Which of these 8 crystals of space group P4/mmm has a density of 12.1 g/cm³, within 0.1 g/cm³? We calculate the density one candidate at a time, using rSCAN in VASP.

For every candidate, the mean atomic mass is known in advance. It is given below.

```
candidate	mean atomic mass (u)
NaCdO2	42
FeAg	82
ZrTaC2	74
Cr3Re	86
Fe2CoNi	57
NiW	121
Al2NiOs	76
VPbNO2	61
```

For crystals of space group P4/mmm, earlier results show a trend: those with a higher mean atomic mass mostly have a higher density. The search uses this.

Start: NiW, with a density of 15.4 g/cm³.

Too high. Next is a crystal with a lower mean atomic mass: Al2NiOs, at 76 u. It gives 9.9 g/cm³.

Linear estimate from the last two results: mean atomic mass near 94 u. Closest remaining candidate: Cr3Re, at 86 u. Result: 11.6 g/cm³.

Search closed. Based on the results so far and the search rule, the target crystal should have a mean atomic mass between 86 u and 121 u. No untried candidate falls in that range. The closest result was that of Cr3Re, at 11.6 g/cm³.